Calculations with PET-OMat-S, performed in UPET, are used to locate the share of Ge replaced by Sn at which SiGe (P-6m2) has a lattice parameter c of 6.774 Å, within 0.030 Å. Within this study, a crystal can be computed at 0, 16.7, 50, 83.3 and 100 % only.

A first calculation at 16.7 % yields 6.585 Å. Too low, then, though one run cannot tell which way to adjust. A second run at 83.3 % produces 6.941 Å. The two latest results, joined by a straight line, suggest about 52 %. At 50 %, the closest available value, the calculation gives 6.763 Å. This meets the target within the tolerance, and three runs were needed in all.